Calculations in VASP 6.6.1 with PBEsol are used here. They should find the share of F replaced by H at which MgF2 (rutile) reaches a Debye temperature of 641 K, within 6 K. Only a limited set of settings is available. It consists of 0, 37.5, 62.5, 75 and 100 %.

First try: 100 %. This gives 727 K. Because the first run sat at the end of the range and came out too high, only one side can be searched. 75 % is tried next. It yields 663 K. A straight line through the last two runs reaches the target near 66 %. The closest available setting is 62.5 %. It gives 643 K. It meets the tolerance. In total the search took three runs.